**Finding the pressure that gives Li13Sn5 (P-3m1) a set mean nearest-neighbour distance**

At which pressure does the mean nearest-neighbour distance of Li13Sn5 (P-3m1) come to 2.73 Å, within 0.01 Å? We find out with r2SCAN+D3(BJ)-ATM in the unnamed plane-wave code. Our data set gives results at 0, 3, 6 and 9 GPa only.

We begin with 0 GPa. This gives 2.77 Å.

Here pressure usually brings the atoms closer together. Our result is too high, so 3 GPa is the sensible next step. It yields 2.70 Å.

The search ends without a match. Results for 0 GPa and 3 GPa bracket the target of 2.73 Å, but both miss the tolerance. We report 3 GPa as the closest, at 2.70 Å. Linear interpolation puts the target near 1.7 GPa.